**The effective hole mass of crystals of space group Cm: selection of a crystal with the wanted value**

Which of 12 crystals of space group Cm has an effective hole mass of 0.51 mₑ, within 0.03 mₑ? Candidates are calculated one after another with PBE in GPAW 26.7.0. Earlier calculations give the following values of minimum direct gap for the candidates.

| candidate | minimum direct gap (eV) |
|---|---|
| Zn4Te2SeS | 0.932 |
| ZnCd3Se4 | 0.601 |
| Ge5SnTe4Se2 | 0.622 |
| Al2GaAsP2 | 1.622 |
| MgPb4Te2Se3 | 0.897 |
| Zn2HgPbTe4 | 1.201 |
| AlGaSbAs | 0.357 |
| RbKAu6S4 | 1.416 |
| Li2CuTeS3I | 1.315 |
| ZnCdHg2S4 | 0.353 |
| BiSbTe2Se | 0.363 |
| Al4SbAs3 | 0.967 |

Among crystals of space group Cm, a larger minimum direct gap has mostly been found together with a larger effective hole mass in earlier calculations, and the search is guided accordingly.

MgPb4Te2Se3 is calculated first, giving 0.20 mₑ.

Too low. A larger minimum direct gap is chosen next, that of RbKAu6S4 (1.416 eV), which yields 1.47 mₑ.

A linear estimate from the last two results places the target near a minimum direct gap of 1.024 eV. The closest remaining candidate, Al4SbAs3 at 0.967 eV, yields 0.22 mₑ.

From a straight line through the two latest results, a minimum direct gap of about 1.071 eV is expected. Of the remaining crystals, Zn2HgPbTe4 (1.201 eV) is nearest, giving 0.27 mₑ.

Since the value is too low, Li2CuTeS3I is calculated next for its larger minimum direct gap of 1.315 eV. The result is 0.78 mₑ.

For the target of 0.51 mₑ, the search was concluded without a result. It is inferred from the computed values and the search rule that a minimum direct gap between 1.201 eV and 1.315 eV would be needed. No untried candidate is found in that window. The closest computed value, 0.27 mₑ, belongs to Zn2HgPbTe4.